Our task is to locate the biaxial strain in the (0001) plane that brings the minimum direct gap of WMoSe3S (P3m1) to 1.51 eV, within 0.03 eV, by means of GLLB-SC calculations in GPAW. The geometries were not optimized anew: they had been relaxed beforehand with PBE+D3(BJ). The search is restricted to the settings at which runs can be performed, namely -2, -1, 0, +1 and +2 %.

We begin at 0 %, which yields 1.81 eV. This value is too high. One run alone cannot show which way to go, so we next calculate at -2 %, with the result 2.05 eV. A straight line through the last two runs reaches the target at about +2.5 %. The nearest available setting is +2 %, which gives 1.52 eV. This agrees with the target within the tolerance, and the search concludes.